### Screening crystals with the Heusler structure by maximum atomic spin moment

Which of 11 crystals with the Heusler structure has a maximum atomic spin moment of 4.0 μB, within 0.1 μB? Candidates are calculated one at a time, using PBE in CP2K 2026.2. These calculations start from structures relaxed with PBEsol.

The table lists the density of states near the Fermi level for each candidate. The values come from earlier calculations.

```
candidate	DOS within 0.2 eV of the Fermi level (states/eV per atom)
CoAg2Sn	1.23
MnPd2Ge	0.47
MnNi2Si	0.65
Co2NiGe	1.08
VRuGe2	0.41
Fe2ReSi	0.67
FeNi2Si	0.68
MnGaPt2	0.50
Co2NiSi	1.12
MnPd2Sb	0.40
FeRu2Si	0.58
```

The choice is guided by earlier results for crystals with the Heusler structure. There, a higher density of states near the Fermi level usually means a smaller maximum atomic spin moment.

The first candidate is MnPd2Ge. Its maximum atomic spin moment comes out at 4.3 μB. Too high. MnGaPt2, with a higher density of states near the Fermi level of 0.50 states/eV per atom, comes next. It yields 4.1 μB. The result matches 4.0 μB. This crystal is the answer.